The task was to find the pressure that brought the lattice parameter a of Si3Ge (P2_1/m) to 6.424 Å, within 0.007 Å. Each run was a PBE calculation done in GPAW. We could only run calculations at 0, 1.5, 3 and 4.5 GPa, so we limited the search to these settings.

We began with a run at 0 GPa, which gave 6.445 Å. At this point the value was too high. We knew that pressure usually shortens the lattice parameters, so we chose 3 GPa as the next setting, on the side that this pointed to. It gave 6.375 Å. We drew a straight line through the last two results. It crossed the target at about 0.9 GPa, so we ran the nearest available setting, 1.5 GPa, and got 6.409 Å. The search ended without a setting that worked. The target of 6.424 Å lay between the results for 0 GPa and 1.5 GPa, which were neighbours among the available settings, but neither result was within the tolerance. The closer one was 1.5 GPa, with 6.409 Å. A straight line between the two results reached the target at about 0.9 GPa.